How the mean nearest-neighbour distance of BaHg (CsCl type) responds to biaxial strain in the (001) plane

We seek the biaxial strain in the (001) plane for which the mean nearest-neighbour distance of BaHg (CsCl type) equals 3.6230 Å within 0.0020 Å. The calculations are done with PBE+D4 using CP2K 2026.2. The set of possible settings was limited to -1, 0, +1 and +2 %.

The starting point is 0 %. It gives 3.5894 Å. The result so far is too low. It is known that stretching a crystal usually moves its atoms apart. The next run therefore uses +2 %. It gives 3.6216 Å. This is close enough to the target value of 3.6230 Å. The search therefore ends.